The question is at which pressure the mean nearest-neighbour distance of AlAs (zinc blende) reaches 2.411 Å, within 0.001 Å. I answered it with calculations using LDA in Quantum ESPRESSO. Runs were only possible at 0, 1, 2 and 3 GPa, so the answer is limited to those points.

First try: 1 GPa, which gives 2.430 Å. So far the result is too high, and pressure usually brings the atoms closer together. That points to 2 GPa, and running it gave 2.420 Å. The last two results, joined by a straight line, hit the target at roughly 2.9 GPa. So next is 3 GPa, giving 2.411 Å. Close enough: the result is within tolerance, and three runs were needed in total.